The aim here is to find the biaxial strain in the (001) plane that gives AlGaIn2O6 (Cm) a band gap of 1.174 eV, within 0.010 eV. All runs use PBE, in the unnamed plane-wave code. Values can be obtained at 0, +1, +2 and +3 %, but not in between.

The first setting is 0 %. It gives 1.440 eV. Too high a result at the end of the range leaves only one direction open. The first run gave such a result. The next run therefore uses +2 %. It yields 1.283 eV. A straight line through the last two runs reaches the target at about +3.4 %. The nearest setting available is +3 %. It gives 1.175 eV. This is within the tolerance. The search ends here.